### A search over pressure for a given band gap in PbClF (P4/nmm)

The question is at which pressure the band gap of PbClF (P4/nmm) reaches 5.12 eV, to within 0.01 eV. We answer it by calculation with PBE0@PBE in GPAW. The geometry of each crystal comes from an earlier relaxation with PBEsol. The calculations are limited to a fixed set of settings, namely 0, 2, 4 and 6 GPa, and no values in between are available.

Starting at 0 GPa, we find 5.20 eV. With the first run at one end of the range and its value too high, there is only one direction left to search. 2 GPa comes next and yields 5.18 eV. The last step went the right way but not far enough, so we go on to 4 GPa. This gives 5.14 eV. The step helped but fell short, so we push on to 6 GPa, which yields 5.09 eV. No available setting meets the tolerance. The target of 5.12 eV lies between the results for the neighbouring settings 4 GPa and 6 GPa, yet both miss it by too much. The nearest is 4 GPa, with 5.14 eV, and linear interpolation places the target at roughly 4.8 GPa.